At what biaxial strain in the (0001) plane does BN (P6_3/mmc) reach a minimum direct gap of 3.34 eV, to within 0.01 eV? To find out, we run LDA calculations in CP2K at several settings. Only the following settings are available for runs: -1.5, -0.75, 0, +0.75 and +1.5 %.

We start at 0 % and get 3.44 eV. We are above the target, but one run does not give us a slope. At -1.5 %, the next run gives 3.56 eV. A straight line through the last two runs reaches the target at about +1.25 %. The nearest available setting is +1.5 %, which gives 3.33 eV. The result falls within the tolerance, which completes the search.